My aim was a crystal with a maximum zone-centre phonon frequency without LO shift of 226.98 cm⁻¹, within 20.00 cm⁻¹, chosen from 12 crystals of space group Immm. I calculated each candidate's maximum zone-centre phonon frequency without LO shift in turn with r2SCAN in the unnamed code. I started from the known mean atomic mass of each candidate:

```
candidate  mean atomic mass (u)
Zr3SnO8                      43
Li2PdSe2                     56
Hf3SnO8                      65
YSc2In2N5                    48
HfTiGe2O8                    42
Pt2W                        191
Sc2InN3                      41
Ti3SnO8                      33
Ti3WO8                       38
PtRh2                       134
TaCu2                       103
Al3In2N5                     38
```

Earlier results offer a useful hint for crystals of space group Immm. Those with a higher mean atomic mass mostly have a lower maximum zone-centre phonon frequency without LO shift, so I chose with that in mind. The first candidate is Ti3WO8, and its maximum zone-centre phonon frequency without LO shift comes out as 689.03 cm⁻¹. The result is above the target, so I picked PtRh2, whose mean atomic mass is higher at 134 u. It gives 188.44 cm⁻¹. The value is too low, so the next candidate has a lower mean atomic mass: TaCu2, at 103 u, giving 215.04 cm⁻¹. The search ends with TaCu2, which gives 215.04 cm⁻¹, after three runs.